**Search over share of Te replaced by Se for a chosen volume per atom of IrTe2 (C2/m)**

The question here is which share of Te replaced by Se brings the volume per atom of IrTe2 (C2/m) to 20.580 Å³, within 0.200 Å³. I ran r2SCAN in VASP to find it. The available runs cover 0, 16.7, 50, 83.3 and 100 % and nothing in between.

Starting at 50 %, I obtain 21.876 Å³. Since the result is too high and one point gives no direction, I add a run at 16.7 %. It gives 23.447 Å³. A linear estimate gives about 77 %. The nearest available setting is 83.3 %, and there the value is 20.462 Å³. This result meets the target within the tolerance, and three runs were enough.